Finding the pressure that gives Sr2AlBiO6 (Fm-3m) a chosen lattice parameter a

This search uses r2SCAN in VASP to find the pressure at which Sr2AlBiO6 (Fm-3m) reaches a lattice parameter a of 7.821 Å within 0.007 Å. The available settings are 0, 3, 6 and 9 GPa. Any answer therefore has to be one of these values.

To start, we try 0 GPa, which gives 7.954 Å. The result so far is too high. Since pressure usually shortens the lattice parameters, the next setting should lie on the side that corrects this, so we ran 3 GPa, which gave 7.905 Å.

Drawing a straight line through the last two results, we expect the target near 8.1 GPa. We take the closest setting we can, 9 GPa, and get 7.819 Å. This result meets the target within the tolerance, so we stopped the search at this point.